**Biaxial strain in the (0001) plane as a handle on the band gap of Al4TeSeS2 (P3m1)**

The task is to find the biaxial strain in the (0001) plane that brings the band gap of Al4TeSeS2 (P3m1) to 1.297 eV, within 0.010 eV, using HSE06 in PySCF. One thing to keep in mind is that the structures were relaxed beforehand with a different method, PBE+D3(BJ). Before guessing, remember that the setting can only be 0, +0.5, +1 and +1.5 %, because those are the runs we are able to do.

First we try 0 %, which gives 1.006 eV. Because the first run used an extreme setting and undershot, every remaining candidate lies on the same side. Next up is +0.5 %, and it comes out at 1.105 eV. A linear estimate from the last two runs points to about +1.47 %. Taking the nearest available setting, +1.5 %, we get 1.295 eV. So we are within the tolerance of the target and can stop here.

Now lining up the runs in the order they were made gives the following table.

| strain (%) | band gap (eV) |
|---|---|
| 0 | 1.006 |
| 0.5 | 1.105 |
| 1.5 | 1.295 |